Screening crystals of four elements by effective hole mass

The target is an effective hole mass of 0.587 mₑ, with a tolerance of 0.030 mₑ. There are 13 crystals of four elements to choose from. Each effective hole mass comes from an r2SCAN calculation in VASP.

The table below lists the band gap of each candidate. These values come from earlier calculations.

```
candidate   structure  band gap (eV)
Sc6AlInN8        C2/m            1.0
ZrHf2SiO8        Cmmm            3.2
Li2ScAsS4        C2/m            1.8
Ca2HgC3N6        C2/m            1.9
KYBr2Cl2          R3m            4.5
Ga2CuPSe2       I-4m2            0.6
La2ScAlS6      P4/mmm            1.4
BaZrAl2O6         R32            3.5
BaZrTi2O7        Imma            2.9
Na2Bi2SO3        Imm2            1.9
AlGa2Ag3S6       P31c            1.5
CaMgHN          I-4m2            1.8
Sc2GaInS6          R3            2.0
```

For crystals of four elements, earlier data link band gap and effective hole mass. A larger band gap mostly comes with a larger effective hole mass. The search follows this link.

For BaZrAl2O6, the first candidate, the effective hole mass is 1.045 mₑ. The last result is too high. A smaller band gap should help, so BaZrTi2O7 (2.9 eV) is calculated. It gives 0.803 mₑ. By a straight line through the last two results, the target lies near a band gap of 2.4 eV. The next candidate is Sc2GaInS6, with 2.0 eV. It gives 0.568 mₑ. The search is complete after three runs. This crystal meets the target.